This section seeks the share of Se replaced by Te at which SnPbSeS (R3m) attains a density of 7.043 g/cm³, to within 0.008 g/cm³, using PBEsol as implemented in VASP 6.6.1. Calculations are available only at 0, 33.3, 66.7 and 100 %, so the answer can be given only in terms of these settings.

The first run, at 66.7 %, gives 7.079 g/cm³. Since the result is too high and the direction of change is not yet known, a second run is carried out at 0 %, which yields 6.993 g/cm³.

A straight line through the last two runs reaches the target at about 39 %. The nearest available setting is 33.3 %, which gives 7.042 g/cm³. This falls within the tolerance around the target of 7.043 g/cm³, so the search closes after three runs.